Which strain along [110] under uniaxial stress brings AlNi3C (Pm-3m) to the wanted volume per atom

You wanted to know at which strain along [110] under uniaxial stress AlNi3C (Pm-3m) has a volume per atom of 10.49 Å³, to within 0.01 Å³. I ran PET-OMAD-S in UPET at several settings to find out. Runs are possible at 0, +1.5, +3 and +4.5 % and at no setting in between.

The run at 0 % came first, with 10.37 Å³. With the current value too low, and given that stretching a crystal usually gives it more volume, the sensible next step was +1.5 %. It produced 10.41 Å³. Drawing a straight line through the last two results puts the target near +4.5 %, so I went to the closest setting, +4.5 %, and got 10.49 Å³. With that, the target of 10.49 Å³ is met within the tolerance, and the search is done.